Sought here is the strain along [11-20] under uniaxial stress that gives AlInTe2 (R-3m) a volume per atom of 28.08 Å³ within 0.01 Å³. The values come from PBEsol in SIESTA. Runs are possible only at -2.4, -1.2, 0, +1.2 and +2.4 %.

With 0 % as the starting point, the value is 27.96 Å³.

Next is +1.2 %, chosen because stretching a crystal usually gives it more volume and the value so far is too low. It gives 27.99 Å³.

Not yet far enough. At +2.4 %, further along, the value is 28.07 Å³.

The target of 28.08 Å³ is met within the tolerance, and the search is complete after three runs.